### Tuning the band gap of AlB3N4 (Pmm2) through the pressure

To find the pressure at which AlB3N4 (Pmm2) attains a band gap of 1.847 eV, within 0.020 eV, we performed a series of PBE+D3(BJ) calculations with VASP. Since runs are possible only at 0, 1, 2, 3 and 4 GPa, the answer is restricted to these values.

At 2 GPa, the initial run gives 2.050 eV. As this exceeds the target and the direction of the dependence was not yet known, we made a second run at 1 GPa and obtained 2.163 eV. The straight line defined by the last two results crosses the target at approximately 3.8 GPa, so the next run was made at 4 GPa, the nearest available setting. It yields 1.857 eV. The result is thus within the tolerance, and the search concluded after three runs in total.